Here is how I found the strain along [0001] under uniaxial stress at which Al2GaIn3N6 (P3m1) has a band gap of 0.34 eV, to within 0.01 eV. All runs were done with PBEsol in VASP. I should add that I can only run the calculations at -3, -2, -1 and 0 % and at nothing in between.

To begin with I tried 0 %, which gave 0.24 eV.

With the first run at the very end of the range and its value too low, there was just one direction left to go. -1 % came next and gave 0.29 eV.

On a straight line through the previous two points the target falls at about -2.0 %. Taking the nearest setting, -2 %, gave 0.34 eV.

Since this lies within the tolerance, the search was complete after three runs.